A refractive index of 1.99, within 0.02, is the target. The 10 candidates are crystals that contain oxygen, and each is calculated individually with r2SCAN in the unnamed code.

The minimum direct gap of each candidate is known from earlier calculations. The following table lists these values.

| candidate | minimum direct gap (eV) |
|---|---|
| TiO2 (C2/m) | 3.40 |
| MgAs2O6 (C2/m) | 3.55 |
| La2O3 (P-3m1) | 4.35 |
| Ba4Ta2O9 (P6_3/m) | 4.59 |
| YAuO2 (R-3m) | 3.02 |
| Li2CO3 (C2/m) | 5.49 |
| YInCO (P6_3mc) | 1.44 |
| ZrO2 (P4_2/nmc) | 4.71 |
| ScNbO4 (P2/c) | 4.04 |
| Ba2ZrSnO6 (Fm-3m) | 4.84 |

Among crystals that contain oxygen, a larger minimum direct gap mostly goes with a lower refractive index, as earlier results show. The search uses this to choose the next candidate.

1. The first candidate is Li2CO3. Its refractive index comes out as 1.59.
2. Being below the target, this calls for a candidate with a smaller minimum direct gap. ScNbO4, at 4.04 eV, gives 2.23.
3. Line through the last two results: minimum direct gap ≈ 4.58 eV. Nearest candidate left is Ba4Ta2O9 at 4.59 eV. It gives 1.91.
4. A straight line through the last two points indicates a minimum direct gap of about 4.45 eV, and La2O3, whose minimum direct gap of 4.35 eV is the nearest among the rest, returns 2.11.

The search ended after four runs without a match. The results so far and the rule that guided the search place the wanted crystal at a minimum direct gap between 4.35 eV and 4.59 eV. None of the untried candidates has a minimum direct gap in that interval. The closest result was that of Ba4Ta2O9, at 1.91.